We ask at which thickness of a hydrogen-capped film with (111) faces the ionisation energy of Ge (diamond) reaches 3.88 eV, within 0.01 eV, and answer this with PBE calculations in CP2K 2026.2. Runs are available at 9.9, 13.1, 16.4 and 19.7 Å and at no other settings.

At 9.9 Å, the starting point, the result is 4.01 eV.

Because the first run was already at a limit of the range and came out too high, the remaining choices all fall on one side. 13.1 Å was next in line and produced 3.93 eV.

The last step went the right way but not far enough, so we continued to 16.4 Å. This gives 3.88 eV.

This is close enough to 3.88 eV to satisfy the tolerance, and the search stops at this point.